The aim is to find, among 11 crystals that contain nickel, one with a maximum atomic spin moment of 4.304 μB to within 0.100 μB. I compute the maximum atomic spin moment for one candidate at a time using HSE06 in the unnamed plane-wave code. Before these calculations, I relaxed the crystal structures with a different method, PBEsol.

From earlier calculations, I have the following values of density of states near the Fermi level for the candidates.

<table>
<tr><th>candidate</th><th>DOS within 0.2 eV of the Fermi level (states/eV per atom)</th></tr>
<tr><td>MnNi3 (Cu3Au type)</td><td>0.252</td></tr>
<tr><td>NbNiGe2 (P4/nmm)</td><td>0.290</td></tr>
<tr><td>FeNiPd2 (P4/mmm)</td><td>0.484</td></tr>
<tr><td>Co3Ni4Cu (P2/m)</td><td>0.255</td></tr>
<tr><td>CoNi8 (I4/mmm)</td><td>0.267</td></tr>
<tr><td>MnNiGe (P6_3/mmc)</td><td>0.259</td></tr>
<tr><td>Mn2NiS4 (C2/m)</td><td>0.354</td></tr>
<tr><td>InNi3 (P6_3/mmc)</td><td>0.373</td></tr>
<tr><td>MnGaNi (P6_3/mmc)</td><td>0.270</td></tr>
<tr><td>MnInNiRh (Pmmm)</td><td>0.202</td></tr>
<tr><td>CaCoNiSn2 (I-4m2)</td><td>0.379</td></tr>
</table>

Earlier results for crystals that contain nickel show that those with a higher density of states near the Fermi level mostly have a smaller maximum atomic spin moment. I use this trend to guide the choice of the next candidate. I start with Co3Ni4Cu, whose maximum atomic spin moment comes out as 2.150 μB. The result falls short of the target. I therefore choose MnInNiRh, whose density of states near the Fermi level is lower at 0.202 states/eV per atom, and obtain 4.282 μB. This crystal is the one sought, as its value is close enough to 4.304 μB to meet the tolerance.